### The mean nearest-neighbour distance of NaF (rock salt) as a function of pressure: locating the target

The question for NaF (rock salt) is at which pressure its mean nearest-neighbour distance reaches 2.265 Å, within 0.003 Å. We are answering it with PBEsol calculations in VASP. For now, the set of settings we can run is limited to 0, 1.5, 3 and 4.5 GPa.

First up is the run at 4.5 GPa, which gives 2.256 Å.

Our current value is too low, and pressure usually brings the atoms closer together. That tells us which side to search, so the next setting was 3 GPa, giving 2.273 Å.

This search finds no suitable setting. The results for 3 GPa and 4.5 GPa, which are neighbours, enclose 2.265 Å without either falling inside the tolerance. 3 GPa gets closest, with 2.273 Å, and a linear interpolation suggests about 3.7 GPa would be needed.